The goal is a band gap of 4.37 eV for NaH (zinc blende), with a tolerance of 0.10 eV, and the setting we vary is the volume per atom. Each run is an r2SCAN calculation in VASP. We can only run the calculation at a fixed set of settings, namely 17.513, 17.514, 18.039 and 18.564 Å³.

Our first setting is 17.514 Å³, and it gives 4.05 eV.

That's under the target, and a single run doesn't show the direction. So we try 17.513 Å³, and that gives 4.61 eV. The search stops with no setting found. The two neighbours 17.513 Å³ and 17.514 Å³ bracket the target, 4.37 eV, but both results are outside the tolerance. We report 17.513 Å³ as the closest, at 4.61 eV, and note that a straight line between the two results reaches the target at about 17.513 Å³.